At which strain along [010] under uniaxial stress does the minimum direct gap of Si2GeSnO8 (P2/m) reach 1.837 eV, within 0.010 eV? Calculations with PBE in CP2K 2026.2 answer this. No setting other than 0, +1, +2 and +3 % can be run.

At 0 %, the starting value is 1.971 eV. With the first run at an extreme setting and its value too high, the search can only continue to one side. +2 % gives 1.840 eV. The target, 1.837 eV, is met within tolerance, and the search ends.